At which share of Ge replaced by C does the mean nearest-neighbour distance of Si4Ge (Cm) reach 2.38 Å, within 0.02 Å? We answer this with calculations using SevenNet-l3i5 in SevenNet 0.13.0. The available settings are 0, 25, 50, 75 and 100 %. Values between them cannot be run.

Run 1 is at 100 % and gives 2.05 Å. The result of the first run, made at the edge of the range of settings, was below the target. This leaves settings on one side only. Of these, 50 % is run next, with the result 2.17 Å. Continuing in the same direction, we run at 25 %. The result is 2.26 Å. The last step went the right way but not far enough. The next run is further on, at 0 %. It gives 2.38 Å. The value is close enough to the target of 2.38 Å, so no further run is needed.